Selecting among crystals that contain strontium by volume per atom

This section follows a search through 14 crystals that contain strontium for a volume per atom of 61.281 Å³, with a tolerance of 0.800 Å³, where each candidate was calculated in turn with PBE in the unnamed plane-wave code. Each candidate's mean atomic mass, available before the search, appears in the table below.

```
candidate             mean atomic mass (u)
BaSrHfNbO6 (F-43m)                   59.23
Sr4Zr3SnO12 (P4/m)                   46.74
Sr2RuO4 (I4/mmm)                     48.62
Sr2RuSnO6 (I4/m)                     49.10
Ba2SrSn3O9 (P4/mmm)                  57.49
BaSr2MgSi2O8 (P-3m1)                 37.22
SrLi2Nb2O7 (I4/mmm)                  33.28
Sr6GaN5 (P6_3/mcm)                   55.46
SrZr2PbO6 (I-42m)                    57.33
SrLi4Pb3N4 (I-42m)                   66.08
Ba3Sr (Fm-3m)                       124.90
Sr2HgSn (I4/mmm)                    123.64
BaSrTi2O6 (Pm)                       41.67
Sr2MgReO6 (Fm-3m)                    48.17
```

For crystals that contain strontium, previous results indicate that the volume per atom is mostly larger when the mean atomic mass is higher, and the search made use of this.

The search begins with Sr2RuO4, which gives a volume per atom of 13.851 Å³.

Since the result lies below the target, the next candidate has a higher mean atomic mass. It is Ba3Sr, at 124.90 u, and it gives 60.913 Å³.

The value is close enough to 61.281 Å³ to identify this crystal as the one sought, after two runs.